At which thickness of a film with (100) faces does the surface energy of ZnSiN2 (Pna2_1) come to 1.86 J/m², within 0.01 J/m²? PET-MAD-S 1.6 calculations in UPET 0.3.1 were used to find out. Runs were possible only at 5.2, 7.9, 10.5 and 13.1 Å.

The starting point was 7.9 Å. The result was 2.04 J/m². Too high. A further run at 13.1 Å was made to establish the direction and returned 2.08 J/m². The last step went the wrong way, so the next run was at 5.2 Å, on the other side. It gave 1.86 J/m². The result met the target of 1.86 J/m² within the tolerance, so no further runs were made.

All runs from the steps above were collected in the table below, earliest first.

| thickness (Å) | surface energy (J/m²) |
|---|---|
| 7.9 | 2.04 |
| 13.1 | 2.08 |
| 5.2 | 1.86 |